Here we want to know what biaxial strain in the (010) plane brings the maximum atomic spin moment of VMnO4 (P2_1/c) to 2.82 μB, within a tolerance of 0.01 μB. Each step is a calculation with LDA using VASP 6.6.1. These calculations start from structures that had already been relaxed with PBE. Keep in mind that runs can only be done at the following settings: 0, +0.8, +1.6 and +2.4 %.

Starting at 0 %, the result is 2.71 μB.

With the first run at the end of the range and its value too low, the settings on one side are all that is left. The run with +1.6 % gives 2.83 μB. We are now within the tolerance, which ends the search after two runs.